We asked at which biaxial strain in the (001) plane the density of NaLiSn4As4 (P2/m) reaches 5.166 g/cm³, to within 0.009 g/cm³, and answered this with PBE calculations in CP2K. Only the settings -1.6, -0.8, 0, +0.8 and +1.6 % are accessible in these calculations.

We started at 0 %, which gives 5.115 g/cm³.

Our value is too low. We know that stretching a crystal usually lowers its density, so the next setting to try is -0.8 %, and it yields 5.162 g/cm³.

With this, the target of 5.166 g/cm³ is met within the tolerance, and the search is finished after two runs.